## Tuning the maximum zone-centre phonon frequency without LO shift of Be2CdHgS4 (P3m1) through the strain along [0001] under uniaxial stress

This search looks for the strain along [0001] under uniaxial stress at which the maximum zone-centre phonon frequency without LO shift of Be2CdHgS4 (P3m1) equals 621.28 cm⁻¹, with a tolerance of 0.90 cm⁻¹. The calculations are done with PBEsol in the unnamed code. Only the settings -1.5, -0.75, 0, +0.75 and +1.5 % can be computed.

Starting at 0 %, the calculation returns 613.69 cm⁻¹.

The value is below the target, but the direction of change is not yet known. At +1.5 %, a second run gives 603.86 cm⁻¹.

A linear estimate from the last two results puts the target near -1.16 %. The closest setting available, -1.5 %, gives 621.75 cm⁻¹.

The search ends here, after three runs. The result is within the tolerance.